Given 12 crystals of three elements, we look for one whose band gap equals 0.745 eV within 0.100 eV, calculating candidates one by one with PBE in Quantum ESPRESSO.

The table lists the mean nearest-neighbour distance of every candidate, taken from earlier calculations.

| candidate | structure | mean nearest-neighbour distance (Å) |
|---|---|---|
| In6As5P | Cm | 2.64 |
| GaIn5P6 | Pm | 2.51 |
| Y2Zr2O7 | Fd-3m | 2.14 |
| Na4Tl3Cd | P-4m2 | 3.27 |
| TaCu3Te4 | P-43m | 2.63 |
| ZrHf3O8 | Cm | 2.00 |
| CoCuO2 | P4/mmm | 2.05 |
| ZrNiSn | half-Heusler | 2.66 |
| TaAgN2 | R-3m | 2.11 |
| ZrTiO4 | P2_12_12 | 1.96 |
| TaNbW2 | C2/m | 2.78 |
| Ge2As2O | Cmc2_1 | 2.09 |

For crystals of three elements, earlier results indicate that the band gap is mostly smaller where the mean nearest-neighbour distance is larger. The choice of candidates follows this trend.

A first calculation, for In6As5P, yields a band gap of 0.000 eV.

The result is below target, so a smaller mean nearest-neighbour distance is called for. GaIn5P6 has 2.51 Å and comes out at 0.471 eV.

The result falls short of the target. We therefore choose TaAgN2, whose mean nearest-neighbour distance is smaller (2.11 Å), and obtain 0.845 eV.

Since this agrees with the target 0.745 eV, the crystal sought has been found.